## The volume per atom of crystals that contain selenium: a search for a target value

Among 10 crystals that contain selenium, which one has a volume per atom of 28.6 Å³, within 0.4 Å³? To answer this, we calculate the volume per atom with PET-MAD-S 1.6 in UPET, one candidate after another. Below, the candidates appear with their known mean atomic mass.

| candidate | structure | mean atomic mass (u) |
|---|---|---|
| Sn4TeSe3 | R-3m | 104.92 |
| MgCd5Se3S3 | P3m1 | 76.62 |
| Zn3Te2Se | P3m1 | 88.39 |
| Pt2Te3Se | Pm | 141.99 |
| Zn3SeS2 | R3 | 56.54 |
| Y2Nb2SeSN4 | P-6m2 | 53.07 |
| InCuSeS | P-4 | 72.35 |
| CdHgTeSe | Pmm2 | 129.89 |
| ZrWSe4 | Pc | 98.49 |
| Zn3Be2SeS4 | I-4m2 | 42.14 |

The choice is guided by a trend. For crystals that contain selenium, those with a higher mean atomic mass mostly show a larger volume per atom.

1. First, InCuSeS is calculated. Its volume per atom is 22.8 Å³.
2. This is too low. The next candidate should have a higher mean atomic mass. We take Sn4TeSe3, with a mean atomic mass of 104.92 u. It gives 28.7 Å³.

This is the crystal we were looking for.